The aim is to find the pressure at which WSe2 (P6_3/mmc) has a lattice parameter a of 3.2670 Å within 0.0010 Å, using LDA calculations in SIESTA. Runs are available only at 0, 0.5, 1, 1.5 and 2 GPa.

Run 1 at 2 GPa: 3.2498 Å. The current value is too low, and pressure usually shortens the lattice parameters. This points to 1 GPa as the next setting. It gives 3.2591 Å. From the last two runs, a straight line places the target at roughly 0.15 GPa, so the nearest available setting, 0 GPa, is run next and gives 3.2691 Å. The target falls between 0 GPa and 1 GPa. A run at 0.5 GPa gives 3.2640 Å. Neither 0 GPa nor 0.5 GPa gives a result within the tolerance, although the target of 3.2670 Å falls between them. These are neighbouring settings, so no other choice remains. The closest result is 3.2691 Å, for 0 GPa, and a straight line between the two points reaches the target at about 0.21 GPa.